Screening crystals that contain lithium for a target maximum zone-centre phonon frequency without LO shift

Which of the 12 crystals that contain lithium reaches a maximum zone-centre phonon frequency without LO shift of 449.71 cm⁻¹, within 20.00 cm⁻¹? We answer this by calculating candidates one at a time with PBE in VASP 6.6.1.

Previous calculations supply the bulk modulus of each candidate. They are summarised in the following table.

| candidate | bulk modulus (GPa) |
|---|---|
| KLi2PS4 (I-42m) | 28.58 |
| LiYSO (P3m1) | 81.59 |
| LiPd3 (Cu3Au type) | 121.97 |
| NaLiBrCl (R3m) | 24.58 |
| Li2TaPO6 (R-3) | 185.04 |
| LiCdPO4 (I-4) | 57.87 |
| Na3Li2Cl5 (C2/m) | 25.96 |
| LiMgAl (half-Heusler) | 31.55 |
| LiAgCl2 (P3m1) | 24.14 |
| Li2LuInO4 (I-4m2) | 92.29 |
| Li2O (antifluorite) | 81.15 |
| LiSbF4 (R-3m) | 50.54 |

Among crystals that contain lithium, a higher bulk modulus has mostly gone together with a higher maximum zone-centre phonon frequency without LO shift in earlier results. That trend helps decide which candidate to try next.

The first candidate is Li2LuInO4, and its maximum zone-centre phonon frequency without LO shift comes out as 521.92 cm⁻¹. The target lies lower, so we went to a crystal with a lower bulk modulus: LiYSO, at 81.59 GPa, which gives 485.13 cm⁻¹. The last two results define a straight line that reaches the target at a bulk modulus of about 71.29 GPa. Among those left, Li2O is closest (81.15 GPa), and its result is 521.86 cm⁻¹. Here the rule of thumb fails. Li2O moves away from the target, so more than the bulk modulus matters. Since the value is too high, we picked LiSbF4, which has a lower bulk modulus of 50.54 GPa. The result is 438.36 cm⁻¹. That matches the target of 449.71 cm⁻¹ within the tolerance, and the search ends after four runs.